We search 12 crystals that contain lead for one whose minimum direct gap equals 4.35 eV within 0.10 eV. Each candidate in turn gets a calculation with r2SCAN in VASP 6.6.1. A relaxation with LDA precedes these calculations and supplies the structures. The following table shows the mean atomic mass, known in advance for every candidate.

```
candidate           mean atomic mass (u)
PbS (rock salt)                   119.63
ZrSnPb2O6 (R3m)                    72.03
SnPbBi2O6 (R3)                     83.99
HgPbTeSe (P3m1)                   153.59
ZrSnPb2O6 (P4mm)                   72.03
ZnPb2SeS2 (Cm)                    103.81
LaNbPb2O6 (Pmm2)                   74.22
ZrHfPb2O6 (Pmm2)                   78.01
CaPt3PbO8 (R3m)                    73.89
BaZr2PbO6 (Cm)                     62.30
ZrHfPb2O6 (P4/mmm)                 78.01
Si7PbC8 (P3m1)                     31.24
```

To choose among the candidates, the search uses what earlier results show for crystals that contain lead, namely that a higher mean atomic mass mostly comes with a smaller minimum direct gap.

The search starts with ZrHfPb2O6 (P4/mmm), whose minimum direct gap comes out as 2.91 eV.

Since the value is too low, we choose BaZr2PbO6, with a lower mean atomic mass of 62.30 u. The calculation gives 4.37 eV.

That matches the target of 4.35 eV, and the search stops after two runs.